Using MACE-MPA-0 in MACE 0.3.16, we searched for the biaxial strain in the (001) plane at which the density of Zr2VN3 (I4/mmm) equalled 6.618 g/cm³ within 0.010 g/cm³. Calculations were limited to the settings -1, 0, +1 and +2 %.

Starting at 0 %, we found 6.701 g/cm³. At this stage the value was too high. It is known that stretching a crystal usually lowers its density. The search therefore continued with +1 %, and the result was 6.618 g/cm³. This fell within the tolerance, so the search was complete after two runs.